At what biaxial strain in the (111) plane would the maximum zone-centre phonon frequency without LO shift of AlAs (zinc blende) reach 347 cm⁻¹, within 1 cm⁻¹? Calculations with PBEsol in VASP 6.6.1 were used to find out. Only a fixed set of settings was available for the simulations: -2, -1, 0, +1 and +2 %.

The search began at 0 %, which gave 353 cm⁻¹. Too high, and with only one point the direction was unknown. A second run at +1 % gave 350 cm⁻¹. The last two runs, joined by a straight line, pointed to roughly +2.0 %. At +2 %, the closest setting on offer, the result was 347 cm⁻¹. That was close enough to 347 cm⁻¹, and the search ended after three runs.

The table below lists every run described above, in the order in which it was made.

```
strain (%)	max. phonon at Γ, no LO shift (cm⁻¹)
0	353
1	350
2	347
```